# Worked example: a target minimum direct gap among crystals of space group P-43m

Which of these 14 crystals of space group P-43m reaches a minimum direct gap of 3.541 eV, within 0.100 eV? Candidates are calculated singly with AM05 in VASP. From earlier calculations, the candidates have the following values of volume per atom.

| candidate | volume per atom (Å³) |
|---|---|
| Be4S3O | 12.13 |
| Zn3CdTe4 | 29.75 |
| ScB3N4 | 7.73 |
| ScGa3N4 | 12.07 |
| GaAl3N4 | 10.69 |
| Hf4PdPt3Ge4 | 18.74 |
| Y3GaN4 | 16.11 |
| Al4SbP3 | 22.51 |
| Mg3ZnTe4 | 32.37 |
| Ti4PdPt3Ge4 | 17.14 |
| ScAl3N4 | 11.39 |
| Zr4PdPt3Ge4 | 19.06 |
| Sc3GaN4 | 13.54 |
| Be4Se3O | 13.98 |

Earlier results for crystals of space group P-43m show volume per atom and minimum direct gap mostly moving in opposite directions: a larger volume per atom, a smaller minimum direct gap. The next candidate is chosen accordingly. First, Sc3GaN4. Its minimum direct gap comes out as 1.987 eV. Too low, so the next pick has a smaller volume per atom: ScB3N4, 7.73 Å³, giving 3.482 eV. The search ends here: this crystal is the one sought, after two runs.